For Sr2CaF6 (Immm), the task is to find the biaxial strain in the (001) plane at which the maximum zone-centre phonon frequency without LO shift comes to 325.38 cm⁻¹, give or take 1.00 cm⁻¹. The runs were done with PBEsol in the unnamed code. Since the calculations can only be done at 0, +1.2, +2.4 and +3.6 %, the question really comes down to which of these settings gets closest.

Starting at 0 %, the value is 345.74 cm⁻¹.

Starting at an extreme setting has a useful consequence here: the value was too high, so every remaining candidate lies on the same side. The next run used +2.4 % and returned 331.22 cm⁻¹.

A linear estimate from the last two runs suggests +3.4 %. I ran the nearest available setting, +3.6 %, and got 325.48 cm⁻¹.

That is within the tolerance, so the search stops here.